## The volume per atom of crystals that contain titanium and the search for a target value

Among 9 crystals that contain titanium, one with a volume per atom of 11.43 Å³ (tolerance 0.30 Å³) is sought. Each candidate is calculated in turn with RPBE in VASP.

Already available for all candidates is the mean atomic mass:

\begin{tabular}{lrr}
\hline
candidate & structure & mean atomic mass (u) \\
\hline
TiAl & WC type & 37 \\
TiTe & rock salt & 88 \\
TiH2 & I4/mmm & 17 \\
TiSi2 & Immm & 35 \\
Ti3AlN & Pm-3m & 37 \\
TiSi2 & Fddd & 35 \\
TiCo & CsCl type & 53 \\
TiO2 & I4\_1/amd & 27 \\
TiC & rock salt & 30 \\
\hline
\end{tabular}

Guide: for crystals that contain titanium, earlier results show a larger volume per atom mostly where the mean atomic mass is higher.

1. The first candidate is TiSi2 (Immm), with a volume per atom of 14.41 Å³.
2. Too high, hence TiH2, with mean atomic mass 17 u, which is lower. It gives 7.35 Å³.
3. By a straight line through the last two results, the target lies at a mean atomic mass of about 27 u, so TiO2 (I4_1/amd) (27 u) is next: 11.97 Å³.

After three runs, the search ends without a match for 11.43 Å³. By the results and the guiding rule, the mean atomic mass should fall between 17 u and 27 u. No untried candidate has a mean atomic mass there. The nearest result was that of TiO2 (I4_1/amd), at 11.97 Å³.